### Finding a crystal with a wanted ionisation energy among sheets that contain hafnium

The question here is which of 10 sheets that contain hafnium has an ionisation energy of 5.52 eV, within 0.05 eV. We calculate the ionisation energy one candidate at a time, with PBE+D3(BJ) in VASP. From earlier calculations, the band gap of every candidate is already known:

<table>
<tr><th>candidate</th><th>form</th><th>band gap (eV)</th></tr>
<tr><td>Hf3SeS5</td><td>3 layers</td><td>0.9</td></tr>
<tr><td>HfTeS</td><td>single layer</td><td>0.0</td></tr>
<tr><td>HfS3</td><td>single layer</td><td>1.1</td></tr>
<tr><td>HfS2</td><td>3 layers</td><td>1.1</td></tr>
<tr><td>Zr2Hf2Se3S5</td><td>2 layers</td><td>0.6</td></tr>
<tr><td>HfPt2S6</td><td>2 layers</td><td>1.0</td></tr>
<tr><td>Zr2HfSnS8</td><td>single layer</td><td>0.9</td></tr>
<tr><td>HfIN</td><td>3 layers</td><td>0.9</td></tr>
<tr><td>Hf2SnS6</td><td>2 layers</td><td>1.0</td></tr>
<tr><td>ZrHfSn2S8</td><td>2 layers</td><td>1.2</td></tr>
</table>

For sheets that contain hafnium, earlier calculations suggest that band gap and ionisation energy tend to rise together. The choice of the next candidate follows this trend. We start with Zr2HfSnS8, which gives 6.47 eV. The result is above the target. Next is HfTeS, whose band gap is smaller at 0.0 eV, and it comes out at 5.23 eV. Below target. Going to a larger band gap, we calculate Zr2Hf2Se3S5 (0.6 eV) and get 5.82 eV. This is where the search stops. Judging by the results and the guiding rule, a matching crystal would have a band gap somewhere between 0.0 eV and 0.6 eV. Among the candidates not yet tried, none lies there. The closest result so far is 5.23 eV, for HfTeS.